This section searches 12 sheets that contain sulfur for a net spin moment per atom of 0.879 μB ± 0.030 μB. Calculations use PBE+D3(BJ) in VASP, one candidate at a time.

Earlier calculations give the following mean nearest-neighbour distance for each candidate.

```
candidate                 form  mean nearest-neighbour distance (Å)
TiPS3             single layer                               2.1459
MnS2              single layer                               2.2144
ZrVSe2S2              2 layers                               2.4593
V4Te2Se3S3        single layer                               2.4304
V2AsPS6           single layer                               2.2285
NbCrS4                2 layers                               2.3378
MnGa2S4           single layer                               2.3107
Cr2SeS2     parallel, S over S                               2.2470
TaVSnS6           single layer                               2.4394
VFeTe2S2              2 layers                               2.3965
VSn2S6            single layer                               2.4667
VMoTeS3               2 layers                               2.4095
```

The choice of the next candidate follows a trend seen in earlier results for sheets that contain sulfur: a larger mean nearest-neighbour distance mostly comes with a smaller net spin moment per atom. MnS2 is calculated first. Result: 0.956 μB. The result exceeds the target. The next choice, Cr2SeS2, has a larger mean nearest-neighbour distance of 2.2470 Å and gives 0.888 μB. The crystal sought has been found, after two runs.